Among 13 crystals that contain caesium, find one with a band gap of 8.87 eV to within 0.30 eV. Each candidate needs its own HSE06 calculation in Quantum ESPRESSO. Structural relaxation was done first, with r2SCAN, not with the method used for the values here.

The mean atomic mass is already known for every candidate. It is listed below.

```json
[
  {"candidate": "CsRbPdCl6", "structure": "F-43m", "mean atomic mass (u)": 59.7},
  {"candidate": "CsKS2", "structure": "P-62m", "mean atomic mass (u)": 59.0},
  {"candidate": "CsAg2IBrCl", "structure": "Amm2", "mean atomic mass (u)": 98.5},
  {"candidate": "CsBr", "structure": "rock salt", "mean atomic mass (u)": 106.4},
  {"candidate": "CsMgI3", "structure": "P6_3/mmc", "mean atomic mass (u)": 107.6},
  {"candidate": "CsNbO3", "structure": "Amm2", "mean atomic mass (u)": 54.8},
  {"candidate": "CsRb2ScF6", "structure": "I4/m", "mean atomic mass (u)": 46.3},
  {"candidate": "CsMgCl3", "structure": "P6_3/mmc", "mean atomic mass (u)": 52.7},
  {"candidate": "CsMgF3", "structure": "cubic perovskite", "mean atomic mass (u)": 42.8},
  {"candidate": "CsAg2I2Br", "structure": "Cmcm", "mean atomic mass (u)": 113.7},
  {"candidate": "CsRbAu2", "structure": "P4/mmm", "mean atomic mass (u)": 153.1},
  {"candidate": "CsClO3", "structure": "R3m", "mean atomic mass (u)": 43.3},
  {"candidate": "CsHgBr3", "structure": "cubic perovskite", "mean atomic mass (u)": 114.6}
]
```

We use a rule from earlier results for crystals that contain caesium. A higher mean atomic mass usually comes with a smaller band gap. This guides the choice.

First up is CsAg2I2Br, with a result of 3.38 eV. A lower mean atomic mass should bring the value up. So we try CsMgF3, at 42.8 u. The result is 8.98 eV. This crystal meets the target of 8.87 eV. The search is complete.